One of 10 crystals of three elements is wanted whose maximum zone-centre phonon frequency without LO shift is 359 cm⁻¹ within 20 cm⁻¹. The maximum zone-centre phonon frequency without LO shift comes from PBEsol runs in VASP 6.6.1, one crystal per run. The mean atomic mass of each candidate, known beforehand, is listed below.

| candidate | structure | mean atomic mass (u) |
|---|---|---|
| LuH3O3 | P6_3 | 32.3 |
| AlSbAs2 | P3m1 | 74.6 |
| Cu2AgSb | P-6m2 | 89.2 |
| GaAgC | half-Heusler | 63.2 |
| ZnInGe | half-Heusler | 84.3 |
| Zn3HgS4 | P3m1 | 65.6 |
| K2PtBr4 | P4/mmm | 84.7 |
| ScAlO3 | R3c | 24.0 |
| ScInO3 | R-3c | 41.6 |
| V2AlC | R-3m | 35.2 |

In earlier results for crystals of three elements, mean atomic masses and maximum zone-centre phonon frequencies without LO shift mostly move in opposite directions: a higher mean atomic mass, a lower maximum zone-centre phonon frequency without LO shift. The selection follows this trend. The calculation for V2AlC, the first candidate, yields 736 cm⁻¹. The value exceeds the target, so the next candidate has a higher mean atomic mass. ScInO3, at 41.6 u, gives 642 cm⁻¹. A straight line through the last two results puts the target at a mean atomic mass of about 60.9 u. Nearest among the rest is GaAgC (63.2 u), which gives 154 cm⁻¹. No crystal was found. Judging by the results and the search rule, the mean atomic mass should lie between 41.6 u and 63.2 u, yet every remaining candidate falls outside this interval. Closest was GaAgC, with 154 cm⁻¹.